### Searching crystals that contain yttrium for a given shear modulus

For 12 crystals that contain yttrium I look for a shear modulus of 34 GPa, allowing 3 GPa. The shear modulus is calculated in MACE 0.3.16 with MACE-MPA-0, one candidate after another.

Earlier calculations give the following values of volume per atom for the candidates.

```
candidate         volume per atom (Å³)
YSc2InN4 (Pmmm)                 12.696
SmY (NiAs type)                 33.019
YSc2Ga2N5 (R3m)                 11.331
YTaW4 (F-43m)                   18.692
YScInN3 (Pm)                    13.101
Y2Sc2GaN5 (R3m)                 12.405
Li2CeYSe4 (C2/m)                24.374
LuYBiP (R3m)                    25.901
Y2Si2O7 (P2_1/c)                13.315
KYHf2O6 (Fm-3m)                 13.837
YCuTeO (P3m1)                   21.432
La2YScO6 (P-3m1)                16.756
```

Among crystals that contain yttrium, a larger volume per atom has mostly gone with a lower shear modulus in earlier results. I let this guide which candidate to try.

1. The first candidate is YSc2InN4, and its shear modulus comes out as 121 GPa.
2. To bring the value down I take LuYBiP, whose volume per atom of 25.901 Å³ is larger. It yields 32 GPa.

The search is complete after two runs, since this is the crystal sought.